The aim is to find the pressure at which Al (fcc) has a lattice parameter a of 3.96 Å, within 0.01 Å. Each run is an r2SCAN calculation in GPAW 26.7.0. Only the settings 0, 3, 6 and 9 GPa are available for runs.

Run 1, at 0 GPa: 3.99 Å. Pressure usually shortens the lattice parameters. With the value too high, 6 GPa is the next setting, and it yields 3.92 Å. From the last two runs, a linear estimate gives roughly 2.6 GPa. The closest setting that can be used is 3 GPa. It yields 3.96 Å. That meets the target of 3.96 Å. Search complete.